The question was at which strain along [001] under uniaxial stress the volume per atom of SiGeO4 (Cmmm) reaches 8.67 Å³, to within 0.01 Å³. I've tried to answer it with PBEsol calculations in GPAW. I should mention that I'm limited to -2, -1, 0, +1 and +2 %, and runs at any other setting aren't possible.

To begin with I did a run at −2 % and got 8.64 Å³. Because stretching a crystal usually gives it more volume, a value that is too low tells you which side of the range to search. I therefore went to 0 % and got 8.70 Å³. Fitting a straight line to the last two runs points to about −1.0 %. The run at −1 %, as close to that as the settings allow, gave 8.67 Å³. That falls within the tolerance, so no further runs were needed.